**Which biaxial strain in the (100) plane gives YSc3B2N6 (Cm) the wanted band gap**

LDA calculations in CP2K 2026.2 are used to find the biaxial strain in the (100) plane that gives YSc3B2N6 (Cm) a band gap of 1.911 eV. A result within 0.010 eV counts as a match. The crystal structures had been relaxed with PBEsol before these calculations. The choice of setting is limited to -3, -2, -1 and 0 %.

At 0 %, the first result is 1.990 eV. The search began at the end of the range. That first value was too high. So the remaining settings all lie on one side. Next comes -2 %, which gives 1.886 eV. The target is bracketed by -2 % and 0 %. A run at -1 %, inside that range, gives 1.939 eV. The search ends without a match. The target of 1.911 eV falls between the results for the neighbouring settings -2 % and -1 %. Neither result is within the tolerance. The best is -2 %, with 1.886 eV. A straight line between them would reach the target at about -1.5 %.